It is to be determined which of 11 films that contain tantalum reaches an ionisation energy of 6.86 eV, with a tolerance of 0.10 eV. The calculations are run one candidate at a time in VASP, with r2SCAN. Values of band gap, known for each candidate from previous calculations, are summarised in the following table.

| candidate | crystal structure | film | band gap (eV) |
|---|---|---|---|
| TaCrO4(110) | I4_1md | 9.3 Å | 1.7 |
| Zr2TaSiC4(11-20) | P3m1 | 6.8 Å | 0.2 |
| TiTaAl2C4(010) | C2/m | 6.2 Å | 0.2 |
| TaNbAsP(010) | Pc | 9.6 Å | 0.0 |
| TaAlO4(001) | P2/c | 4.9 Å | 3.2 |
| TaVO5(010) | P2_1/m | 7.4 Å | 1.9 |
| Sr2TaGaO6(100) | I4/m | 8.3 Å | 3.5 |
| Mg2TaN3(010) | C2/m | 13.9 Å | 0.5 |
| MgTaNbO6(100) | P-42_1m | 4.7 Å | 3.5 |
| Ba2TaBiO6(010) | C2/m | 12.2 Å | 2.9 |
| LaTi2TaO8(100) | I-4m2 | 10.6 Å | 3.1 |

Among films that contain tantalum, a larger band gap has mostly been found together with a higher ionisation energy in earlier results. The choice of the next candidate was guided by this. For TiTaAl2C4(010), the first candidate, an ionisation energy of 5.03 eV is calculated. The value lies below the target, and a candidate with a larger band gap is taken: TaVO5(010) (1.9 eV), which gives 6.93 eV. The search is complete at this point. The crystal sought is this one, found after two runs.